For LiTa2AgO6 (Cmmm), we need the pressure at which its minimum direct gap comes to 1.44 eV within 0.02 eV. We find it with PBE runs in VASP. Only the settings 0, 3, 6 and 12 GPa are available for runs.

Starting at 0 GPa, the calculation yields 1.65 eV.

Starting from an extreme setting left just one direction open once the first value proved too high. Next in line is 6 GPa, which yields 1.49 eV.

The direction was right, so we push on to 12 GPa, which gives 1.37 eV.

Since 1.44 eV falls between the results for the neighbouring settings 6 GPa and 12 GPa, and neither is within the tolerance, the search stops here. The nearer result is that of 6 GPa, 1.49 eV. A straight line between the two reaches the target at roughly 8.5 GPa.